Here we have 11 crystals of space group C2/m, and we want the one whose bulk modulus is 70 GPa, within 7 GPa. We'll compute bulk modulus candidate by candidate with MACE-MPA-0+D3(BJ) in MACE 0.3.16. Here is the volume per atom of each candidate, from earlier calculations:

```
candidate     volume per atom (Å³)
Ba2Cu2O3                    21.160
Sc3Ga2InN6                  11.002
Mg2ZnCdSe2S2                18.951
Y2Sc9GaN12                  11.648
Y2InN3                      13.808
Mg2SiGeO6                    8.711
Ga2Se2S3                    22.674
MgZnH4O4                     8.081
Zn2AlGaIn2O8                11.543
AgAsBr4                     28.123
BiSbTe2S                    30.142
```

Here's a helpful pattern: among crystals of space group C2/m, the volume per atom and the bulk modulus tend to move in opposite directions. A larger volume per atom mostly means a lower bulk modulus.

First up is Zn2AlGaIn2O8: 164 GPa.

Since the result is above the target, we pick Ba2Cu2O3 with its larger volume per atom of 21.160 Å³. That gives 45 GPa.

The linear estimate from the last two results says volume per atom should be about 19.140 Å³. We take Mg2ZnCdSe2S2, with 18.951 Å³, the closest left, and get 74 GPa.

This one meets the target of 70 GPa within the tolerance, which makes it the crystal we were after.